For K5AgS3 (P-62m) I look for the biaxial strain in the (0001) plane at which the volume per atom comes to 35.0 Å³, within 0.2 Å³, using MACE-MPA-0 calculations in MACE. For this question I work with the settings -3, -1.5, 0, +1.5 and +3 % only, because those are the ones at which a run can be done.

To start, I take 0 % and get 33.1 Å³. The value so far is too low. Since stretching a crystal usually gives it more volume, I move to +1.5 %, which gives 34.1 Å³. Drawing a straight line through the last two results, I expect the target near +2.8 %. I take the closest available setting, +3 %, and get 35.0 Å³. This is near enough to 35.0 Å³, and the search is finished.